### Search over biaxial strain in the (100) plane for a chosen density of Co4NiCu5 (Cm)

At which biaxial strain in the (100) plane does the density of Co4NiCu5 (Cm) come to 9.49 g/cm³, within 0.02 g/cm³? This was determined from PBEsol calculations in VASP 6.6.1. Apart from -1.2, 0, +1.2 and +2.4 %, no settings are accessible to the runs.

Starting at 0 %, the result is 9.35 g/cm³.

The value so far is too low. Since stretching a crystal usually lowers its density, the next run uses -1.2 %, which gives 9.48 g/cm³.

The result is close enough to the target of 9.49 g/cm³, and two runs were needed in total.